**Crystals that contain silver: matching a target maximum zone-centre phonon frequency without LO shift**

Target: a maximum zone-centre phonon frequency without LO shift of 168.94 cm⁻¹, within 7.00 cm⁻¹. The candidates are 11 crystals that contain silver. Their maximum zone-centre phonon frequency without LO shift is calculated one by one with PBEsol in GPAW.

For all candidates, the mean atomic mass is known in advance. The values follow.

| candidate | structure | mean atomic mass (u) |
|---|---|---|
| AlAg2Pd | F-43m | 87.3 |
| KMnAgS2 | I-4m2 | 53.2 |
| ZrAlCuAg | P4mm | 72.4 |
| CaLiAlAg | F-43m | 45.5 |
| AlNi2Ag | Heusler | 63.1 |
| YAg2 | P6/mmm | 101.5 |
| CuAgSe | Cmcm | 83.5 |
| KY2AgO4 | C2/m | 48.6 |
| LaAg | CsCl type | 123.4 |
| BaAgBi | P6_3/mmc | 151.4 |
| Ag3Hg | Cu3Au type | 131.1 |

Earlier results for crystals that contain silver show a trend. Those with a higher mean atomic mass mostly have a lower maximum zone-centre phonon frequency without LO shift. This guides the choice. The rule applies only to crystals that contain silver.

AlNi2Ag is calculated first. Its maximum zone-centre phonon frequency without LO shift is 278.02 cm⁻¹.

Too high. The next pick is YAg2, whose mean atomic mass is higher, at 101.5 u. The result is 171.54 cm⁻¹.

That is the crystal looked for. No further candidates are needed.